# Hunting for a particular formation energy among crystals that contain zinc

Among 10 crystals that contain zinc, is there one whose formation energy comes to -1.57 eV/atom, within 0.08 eV/atom? The formation energy of each candidate is worked out in turn, using r2SCAN in VASP 6.6.1. Previous calculations supply the mean nearest-neighbour distance of all the candidates, gathered in the table below.

```
candidate     structure  mean nearest-neighbour distance (Å)
Zn2CdHgSe2S2       P3m1                                2.419
Mg5Zn2S7           Immm                                2.565
LiZnSb           P6_3mc                                2.732
ZnSiSb2           I-42d                                2.608
ZnSnAs2            Ama2                                2.493
Mg3Zn5O8             Pm                                1.967
Zn2SiO4            Cmmm                                1.814
Mg3Zn3Te5S         P3m1                                2.619
Zn3Hg5Se4S4          Cm                                2.493
LiZnF3             Pnma                                1.940
```

Among crystals that contain zinc, a larger mean nearest-neighbour distance has usually gone hand in hand with a higher formation energy. That pattern steers the search.

We start with Zn3Hg5Se4S4, which gives -0.43 eV/atom.

That is too high, so the next candidate should have a smaller mean nearest-neighbour distance: Mg3Zn5O8, with 1.967 Å. It gives -2.14 eV/atom.

To bring the value up, the next choice has a larger mean nearest-neighbour distance: Zn2CdHgSe2S2, at 2.419 Å, giving -0.68 eV/atom.

Here the search runs out of candidates. The guiding rule and the figures gathered over three runs suggest that the crystal in question ought to have a mean nearest-neighbour distance between 1.967 Å and 2.419 Å. None of the untried crystals falls within those bounds, however. The best result remains that of Mg3Zn5O8, at -2.14 eV/atom.